Finding the strain along [001] under uniaxial stress that gives Sn5O6 (P2_1/c) the wanted volume per atom

So here's the problem: for Sn5O6 (P2_1/c), what strain along [001] under uniaxial stress gives a volume per atom of 18.02 Å³, to within 0.01 Å³? We'll work it out with rev-vdW-DF2 calculations in VASP. We can only run the calculation at a fixed set of settings, namely 0, +1.2, +2.4 and +3.6 %.

So first we try 0 %. That gives 17.92 Å³. The current value is too low. It is known that stretching a crystal usually gives it more volume. Following that, the next setting is +2.4 %, with a result of 18.02 Å³. So the result falls within the tolerance, and the search is finished after two runs.